### Locating the shear strain between [100] and [001] at which Al2GaInN4 (I-42m) attains a given band gap

A series of PBE calculations in ABINIT 10.8.3 was undertaken to establish the shear strain between [100] and [001] at which the band gap of Al2GaInN4 (I-42m) lies within 0.006 eV of 1.705 eV. Only the settings 0, +2.25, +4.5 and +6.75 % are open to calculation in the present work.

The initial run was made at +2.25 % and produced 1.750 eV. The value exceeds the target, but from one run it cannot be told which way to go. A second calculation at +6.75 % was carried out for this reason and yielded 1.643 eV.

A straight line through the last two runs reaches the target at about +4.1 %. The nearest available setting is +4.5 %, which gave 1.709 eV. The tolerance is met, and the search is accordingly closed.